Searching crystals of three elements for a chosen shear modulus

The task is to find, among 12 crystals of three elements, a crystal whose shear modulus is 112.2 GPa, to within 4.0 GPa. Each candidate is calculated in turn with SevenNet-l3i5+D3(BJ) in SevenNet.

We begin with what is already known. Earlier calculations provide the volume per atom for every candidate, and these values are collected here.

```
candidate   structure  volume per atom (Å³)
Ga3InN4         P-43m                 12.51
NaBiSe2          R-3m                 25.92
Na2GeO2    P2_12_12_1                 14.58
SiSbTe3           R-3                 30.67
ZnI2O6             P3                 14.35
GaInSe2         P-6m2                 27.24
AlGa2N3          Immm                  9.10
GaInSb2          P3m1                 31.68
ZrHfO4           Pmmn                 11.27
LuAl3O6           R-3                  9.70
Na2SnO2    P2_12_12_1                 16.18
Si4SnC5           R3m                 11.38
```

Among crystals of three elements, earlier results show a general pattern: where the volume per atom is larger, the shear modulus is mostly lower. This helps guide the search. First we calculate LuAl3O6 and obtain 96.8 GPa. As the value falls short of the target, a crystal with a smaller volume per atom is chosen next. This is AlGa2N3, at 9.10 Å³, and the result is 112.3 GPa. So the answer is AlGa2N3, with a value of 112.3 GPa. The search needed two runs.